Dependence of the minimum direct gap of Ga3InSe2S2 (P3m1) on the pressure

A search was made for the pressure at which the minimum direct gap of Ga3InSe2S2 (P3m1) equals 0.864 eV to within 0.010 eV, using PBEsol+D3(BJ) as implemented in VASP 6.6.1. The underlying structures are those obtained from an earlier relaxation with PBE+D3(BJ). Only the settings 0, 1.5, 3 and 4.5 GPa can be examined, as the runs are restricted to these values.

The search begins at 0 GPa, where the value is 0.830 eV.

With the first run placed at one end of the range of settings and its result too low, the remaining candidates all lay on one side, and the following run, at 1.5 GPa, gave 0.858 eV. That result falls within the tolerance, which brought the search to an end.